At which volume per atom does the pressure of BAs (zinc blende) reach 5.8 GPa, within 0.4 GPa? Calculations with BLYP+D4 in VASP answer this. Runs are possible only at 13.081, 13.354, 13.626 and 13.899 Å³.

The search begins at 13.899 Å³, which gives -2.8 GPa.

So far the value is too low. It is known that a smaller volume means a higher pressure. This points to 13.626 Å³ as the next setting. The result is -0.2 GPa.

Joined by a straight line, the last two runs reach the target at about 13.00 Å³. So the next run is at 13.081 Å³, the nearest setting available. It gives 5.7 GPa.

At 13.081 Å³, the value of 5.7 GPa meets the target of 5.8 GPa.